## Which of the crystals of space group I-42m has the wanted minimum direct gap?

The task is to pick from 13 crystals of space group I-42m the one whose minimum direct gap comes within 0.100 eV of 0.803 eV. Calculations with r2SCAN in VASP are run for one candidate at a time.

The mean atomic mass is already known for every candidate and is listed in the table below.

```
candidate   mean atomic mass (u)
ZrHf2TiO8                  52.01
SrSn2PbO6                  62.82
Ga3InP4                    55.99
Zr3TiO8                    37.46
Ag2HgSiTe4                119.35
Cd4Te3Se                  113.93
K2CaSiO4                   26.29
CaZr2PbO6                  52.57
CdAg2SiTe4                108.33
NaLaGe2O6                  40.32
Rb2KTaO8                   43.25
GaCd2AuS4                  77.47
LaYGa2O6                   46.33
```

Earlier results for crystals of space group I-42m show that mean atomic mass and minimum direct gap mostly move in opposite directions, so that a higher mean atomic mass tends to go with a smaller value of minimum direct gap. We use this to guide the choice among the candidates.

Beginning with SrSn2PbO6, we find 2.636 eV. We are above the target and therefore move to a higher mean atomic mass. For CdAg2SiTe4, at 108.33 u, we find 0.625 eV. Since the result is too low, we choose GaCd2AuS4, whose mean atomic mass of 77.47 u is lower. The calculation gives 0.770 eV. With this result the search ends, since the crystal matches the target of 0.803 eV.